This section follows a search for the biaxial strain in the (001) plane at which the maximum zone-centre phonon frequency without LO shift of HfTiCN (P4/mmm) equals 629 cm⁻¹ within 2 cm⁻¹, using PBEsol in VASP. The calculations can only be run at the following settings: -2, -1, 0, +1 and +2 %.

We start at 0 % and obtain 643 cm⁻¹. This value lies above the target. One run alone does not tell us in which direction to go, so we try -2 % next and obtain 628 cm⁻¹. Since this lies within the tolerance, no further runs are needed. In total the search took two runs. Interpolating between the calculated points gives about -1.87 % as the setting for exactly 629 cm⁻¹.